## Search for the strain along [1-100] under uniaxial stress that gives NbWMo2S8 (P3m1) a target volume per atom

At which strain along [1-100] under uniaxial stress does NbWMo2S8 (P3m1) have a volume per atom of 17.32 Å³? A deviation of up to 0.01 Å³ is accepted. The search uses GFN1-xTB calculations run in tblite 0.8.0. Runs are possible only at the following settings: -0.75, 0, +0.75 and +1.5 %.

The first run is made at 0 %. It gives 17.15 Å³. The current value is too low. It is known that stretching a crystal usually gives it more volume. The next setting is chosen on that basis. The run uses +1.5 %. It gives 17.31 Å³. The target of 17.32 Å³ is met within the tolerance. The search stops here.